### How I found the volume per atom for a chosen pressure in Mo (bcc)

The question is at which volume per atom the pressure of Mo (bcc) reaches 11 GPa, within 1 GPa. I answered it with HSE06 calculations in the unnamed plane-wave code. I can only run the calculations at 14.938, 15.256, 15.603, 15.892 and 16.209 Å³, so the answer has to come from one of those settings.

My first run was at 16.209 Å³, which gives -12 GPa. The result so far is too low, and a smaller volume means a higher pressure. That points to 15.603 Å³, and the run there gave -2 GPa. From a linear estimate on the last two runs, the target should be at about 14.82 Å³. I went with 14.938 Å³, the nearest option, and it gives 11 GPa. Since this is within the tolerance, I ended the search here.